The aim is a lattice parameter a of 3.8342 Å for Ir (fcc), within 0.0100 Å, by changing the share of Ir replaced by Cu. Each setting was calculated with PET-OMat-S, using UPET 0.3.1. Since the calculations can only be done at 0, 25, 50, 75 and 100 %, the question really comes down to which of these settings gets closest.

The first run, at 100 %, gives 3.6121 Å. Starting at an extreme setting has a useful consequence here: the value was too low, so every remaining candidate lies on the same side. The next run used 50 % and returned 3.7670 Å. If the value changed linearly, the target would be reached near 28 %. So the next run is at 25 %, the nearest setting available, giving 3.8359 Å. That is within the tolerance, so the search stops here.

So you can follow the steps, I have put all the runs in a table in the order they were made.

```
share replaced (%)   a (Å)
100                 3.6121
50                  3.7670
25                  3.8359
```